The task is to find the biaxial strain in its plane at which Bi3SbTe6 (single layer) has an ionisation energy of 5.454 eV, to within 0.020 eV. The ionisation energy is calculated with r2SCAN in VASP 6.6.1. The geometry of each crystal was taken from a previous relaxation with PBEsol. Keep in mind that the crystal can be computed at -2.4, -1.2, 0 and +1.2 % only.

The search begins with a run at 0 %, which gives 5.370 eV.

Since the result is too low and one point alone does not give a direction, a second run follows at +1.2 %. The result is 5.446 eV.

The search is therefore complete after two runs, with the result within the tolerance.